At which pressure does the mean nearest-neighbour distance of Mg2SiO4 (Pnma) come to 1.7486 Å, within 0.0008 Å? This is answered by r2SCAN calculations carried out in VASP 6.6.1. Runs are restricted to 0, 2.5, 5 and 7.5 GPa, and no other settings can be used.

Starting at 0 GPa, the result is 1.7545 Å.

It is known that pressure usually brings the atoms closer together. With the current value too high, 2.5 GPa was therefore chosen next, and 1.7486 Å was obtained.

The target of 1.7486 Å is thus met within the tolerance, and the search is concluded after two runs.